**Crystals that contain tin screened for longitudinal speed of sound**

Among 14 crystals that contain tin, one with a longitudinal speed of sound of 4.87 km/s (tolerance 0.20 km/s) is sought. Each candidate is calculated in turn at the LDA level in VASP. Values of mean nearest-neighbour distance for each candidate, from earlier calculations, are listed below.

| candidate | mean nearest-neighbour distance (Å) |
|---|---|
| BaSrTiSnO6 (Pmm2) | 2.0996 |
| BaSrZrSnO6 (F-43m) | 2.2127 |
| SiSnC2 (P-4m2) | 1.9718 |
| SiSn (Pmma) | 2.4955 |
| K2SnBiAsS6 (P3) | 2.5677 |
| MoSn2 (P6_222) | 2.8628 |
| Sn3PbS4 (Pm-3m) | 2.8678 |
| Ba3SnO (Pm-3m) | 2.8864 |
| SiGeSnN4 (P2_1/m) | 1.7978 |
| Mg2Sn (antifluorite) | 2.8872 |
| SiSn3C4 (P-43m) | 2.0072 |
| SnTe (rock salt) | 3.1241 |
| SnSiO4 (I4_1md) | 1.8026 |
| GeSn (rock salt) | 2.8290 |

In earlier results for crystals that contain tin, mean nearest-neighbour distance and longitudinal speed of sound mostly change in opposite directions. Candidates are chosen accordingly. For Sn3PbS4, the first candidate, the calculated longitudinal speed of sound is 4.31 km/s. Since the value is below the target, GeSn is chosen next for its smaller mean nearest-neighbour distance of 2.8290 Å. It yields 3.76 km/s. The result for GeSn does not follow the trend in mean nearest-neighbour distance. The search is continued with this in mind. Since the value is below the target, SiSn is chosen next for its smaller mean nearest-neighbour distance of 2.4955 Å. It yields 4.84 km/s. This meets the target of 4.87 km/s, so the search ends with this crystal after three runs.